This memo tracks a search on Al2Fe4Co (R-3m). The pressure is varied until the mean nearest-neighbour distance is 2.3838 Å within 0.0010 Å. All runs use PBEsol in VASP. We can run at 0, 2, 4 and 6 GPa and at no other setting.

Start at 0 GPa. Result: 2.3905 Å.
Current result: too high. From physics, pressure usually brings the atoms closer together. So the search moves to 2 GPa. Result: 2.3832 Å.
This falls within the tolerance, and the search is done.